Calculations with PET-OMAD-S in UPET are used to determine the strain along [100] under uniaxial stress at which Ba3In2O6 (I4/mmm) attains a uniaxial stress of −0.49 GPa, to within 0.10 GPa. The calculations, however, can be carried out only at the settings -1.5, -0.75, +0.75 and +1.5 %, and the answer must therefore be sought among these values.

A first calculation at −1.5 % yields −0.94 GPa. It is known that more stretching needs more tensile stress. With the current value too low, this fixes the side on which the search must continue, and the run with +0.75 % returned 0.50 GPa. A straight line through the last two runs reaches the target at about −0.80 %. The nearest available setting is −0.75 %, which gives −0.49 GPa. That is close enough to −0.49 GPa, so no further run is needed.